Which of 14 crystals that contain germanium has an effective electron mass of 0.390 mₑ, within 0.020 mₑ? To answer this, we calculate the effective electron mass with r2SCAN in the unnamed plane-wave code, one candidate at a time. Earlier calculations already give the band gap of each candidate, as listed in the table below.

| candidate | structure | band gap (eV) |
|---|---|---|
| Hf4SiGeSn2O16 | P-4m2 | 3.9 |
| ZrGeO4 | I4_1/amd | 5.1 |
| SiGeSnPbO8 | Imm2 | 1.2 |
| Ge3N4 | P6_3/m | 2.7 |
| Cd2SiGeO6 | R3 | 2.7 |
| Si2GePb3C6 | P31m | 0.8 |
| ZrHfGe2O8 | I-4 | 4.7 |
| ZrSiGeSnO8 | P-1 | 3.2 |
| Si3Ge11 | Cm | 0.7 |
| HfSiGeSnO8 | Cmm2 | 2.9 |
| Zr2NiPtGe2 | P-4m2 | 0.6 |
| Si7GeC8 | R3m | 1.7 |
| SiGeSnN4 | P2_1/m | 2.2 |
| Mg2GeO4 | P-3m1 | 4.3 |

Earlier results for crystals that contain germanium show that those with a larger band gap mostly have a larger effective electron mass, and this guides the choice of candidates. We begin with Ge3N4. Its effective electron mass comes out as 0.255 mₑ. That is too low, so the next candidate should have a larger band gap: ZrSiGeSnO8, at 3.2 eV. It gives 0.383 mₑ. This crystal therefore meets the target, and the search stops after two runs.